Finding the pressure that gives Mg3Al2O6 (R3m) a chosen mean nearest-neighbour distance

For Mg3Al2O6 (R3m), the question is at which pressure the mean nearest-neighbour distance reaches 1.919 Å, within 0.002 Å. Calculations with PBE+D3 in SIESTA answer it one run at a time. It helps to keep in mind that the calculations cover just 0, 4, 8 and 12 GPa, and nothing beyond these settings.

The search opens at 0 GPa, with a result of 1.934 Å. With the current result too high, physics offers a clear hint: pressure usually brings the atoms closer together. Following that hint, the search moves to 4 GPa, which gives 1.918 Å. With this, the target of 1.919 Å is met within the tolerance, and no further runs are needed. If we interpolate between the runs, the setting for exactly 1.919 Å comes out at about 3.75 GPa.